So for Si (diamond), we're looking for the biaxial strain in the (110) plane where the density comes out at 2.36 g/cm³, within 0.01 g/cm³. The runs are PBEsol, done in Quantum ESPRESSO. Runs are possible at -1, 0, +1 and +2 %. That's the full list.

Start with 0 %. It comes out at 2.33 g/cm³.

So far the value is too low. We know that stretching a crystal usually lowers its density. So the next setting is -1 %. It gives 2.36 g/cm³. This one is within the tolerance. So we are finished. It took two runs.